### Setting the lattice parameter a of Ga4InP5 (R3m) by adjusting the pressure

Question: at which pressure does the lattice parameter a of Ga4InP5 (R3m) reach 3.8954 Å, within 0.0010 Å? Calculations with SCAN in VASP 6.6.1 answer it. Runs are possible only at 0, 0.5, 1 and 1.5 GPa.

First run at 0 GPa: 3.9106 Å. The value so far is too high. Since pressure usually shortens the lattice parameters, the next run uses 1 GPa, which gives 3.8952 Å. The result is within tolerance, which ends the search after two runs. Exactly 3.8954 Å would lie at about 0.987 GPa, interpolated between runs.